Goal: an elastic constant C33 of 367.8 GPa, within 10.0 GPa. Candidates: 13 crystals that contain zirconium. Method: PET-OMat-S in UPET, one candidate per run. Each candidate's formation energy has been calculated before. The values are listed below.

| candidate | formation energy (eV/atom) |
|---|---|
| ZrHfInC (P-6m2) | -0.74 |
| Zr5SiN8 (I-4) | -1.36 |
| Zr2WSi2 (P4/mbm) | -0.74 |
| Zr2CN (P4/mmm) | -1.42 |
| ZrTiRuN3 (P3m1) | -1.01 |
| ZrHf2TiN4 (I4/mmm) | -1.78 |
| ZrHfTi2Re8 (P3m1) | -0.31 |
| ZrHf2TiC2N2 (P3m1) | -1.22 |
| ZrTiWN3 (P3m1) | -1.15 |
| ZrHfIn6 (I4mm) | -0.15 |
| ZrMnInAu (P4mm) | -0.20 |
| Zr2TaC2 (P6_3/mmc) | -0.67 |
| ZrSi2SnC2 (P3m1) | 0.28 |

In crystals that contain zirconium, formation energy and elastic constant C33 mostly move in opposite directions: a higher formation energy goes with a lower elastic constant C33. Earlier results show this, and we use it here.

1. The first candidate is Zr2TaC2. Its elastic constant C33 comes out at 306.3 GPa.
2. This is too low. So the next crystal should have a lower formation energy. We take ZrTiRuN3, with formation energy -1.01 eV/atom. It gives 263.8 GPa.
3. This is further from the target, not closer. So formation energy does not explain everything. The search continues after ZrTiRuN3. Since the result is too low, we choose a crystal with a lower formation energy. This is Zr2CN, at -1.42 eV/atom. Its result is 485.6 GPa.
4. A straight line through the last two results reaches the target at a formation energy near -1.20 eV/atom. The closest candidate still left is ZrHf2TiC2N2 (-1.22 eV/atom), which gives 446.0 GPa.
5. This is too high. So the next crystal should have a higher formation energy. We take ZrTiWN3, with formation energy -1.15 eV/atom. It gives 361.1 GPa.

So this is the crystal we were looking for.